Our task is to find the number of layers at which SnSe2 (CdI2 type) has an ionisation energy of 5.940 eV, within 0.010 eV. Calculations with LDA, run in CP2K, will answer it. Only the settings 1, 2, 3 and 5 layers are open to calculation, and no values in between can be tried.

At 1 layer, the starting point, the result is 6.101 eV. Starting at an end of the range gave a value that was too high. That leaves a single direction to search in, and the next choice is 2 layers. It yields 6.076 eV.

The result has moved towards the target without reaching it, so we go further, to 3 layers, and find 5.945 eV. This is within the tolerance, and the search ends here after three runs.